**Finding a target formation energy among crystals that contain tantalum**

Goal: a formation energy of -0.58 eV/atom, within 0.10 eV/atom. Candidates: 15 crystals that contain tantalum. Method: PBEsol in VASP 6.6.1, one candidate per run. The mean atomic mass is already known for each candidate. The table lists it.

```
candidate           mean atomic mass (u)
Ta2CoNiSi2 (R3m)                   89.28
Ta6AgAu (Pm-3)                    173.82
Ta5V5N12 (P321)                    60.34
TaNb3BiAsP2 (Pmm2)                100.69
CsLaTaFeO6 (F-43m)                 60.46
TaNbAl4Ni2 (Cm)                    62.40
TaNbSb2 (P1)                      129.34
Ta2Nb2Mo2C3 (C2/m)                 86.18
Li2HfTa (Pmm2)                     93.33
ScTaGeO (P-6m2)                    78.63
TaRhRu2 (P4/mmm)                  121.50
NdTaO4 (P2/c)                      64.86
TiTaAl4 (Amm2)                     56.12
TaSbO (P2_1/c)                    106.24
K2TaVO6 (P4/mmm)                   40.61
```

Among crystals that contain tantalum, earlier results link mean atomic mass and formation energy: those with a higher mean atomic mass mostly have a higher formation energy. This helps us pick.

1. The search begins with ScTaGeO, which gives -1.18 eV/atom.
2. The result is below the target. Next: a crystal with a higher mean atomic mass, namely TaNb3BiAsP2 (100.69 u). Result: -0.56 eV/atom.

So the search ends with this crystal, close enough to -0.58 eV/atom.